We want to find, among 10 crystals of space group Pa-3, one with a density of 3.521 g/cm³ give or take 0.200 g/cm³. Each candidate is calculated in turn using ABINIT with PBEsol.

Each candidate's mean atomic mass is available from the outset and is listed below.

\begin{tabular}{lr}
\hline
candidate & mean atomic mass (u) \\
\hline
IrS2 & 85.45 \\
PtAs2 & 114.97 \\
RhS2 & 55.68 \\
PtS2 & 86.40 \\
MoSe2 & 84.63 \\
RuTe2 & 118.76 \\
RuSe2 & 86.34 \\
PtSe2 & 117.67 \\
RhTe2 & 119.37 \\
TiS2 & 37.33 \\
\hline
\end{tabular}

Earlier results for crystals of space group Pa-3 show that those with a higher mean atomic mass mostly have a higher density. This guides which candidate to try next.

We start with PtAs2, which gives 10.713 g/cm³. That is too high, so we move to a crystal with a lower mean atomic mass: TiS2, at 37.33 u. It gives 3.562 g/cm³. The calculation for TiS2 gives 3.562 g/cm³, so the target is met. In all, two runs were needed.